### Search for the pressure that sets the mean nearest-neighbour distance of VMoN2 (P4/mmm)

We determine, with PBEsol calculations in VASP, the pressure that brings the mean nearest-neighbour distance of VMoN2 (P4/mmm) to 2.0930 Å within 0.0020 Å. The available settings are limited to 0, 5, 10, 15 and 20 GPa.

The first run, at 0 GPa, gives 2.0982 Å.

So far the value is too high. The next setting, 5 GPa, is chosen on the side indicated by the fact that pressure usually brings the atoms closer together, and it gives 2.0883 Å.

None of the available settings gives a result within the tolerance. The target 2.0930 Å lies between the results of the neighbours 0 GPa and 5 GPa. The closer one is 5 GPa, at 2.0883 Å. A linear estimate places the target at about 2.6 GPa.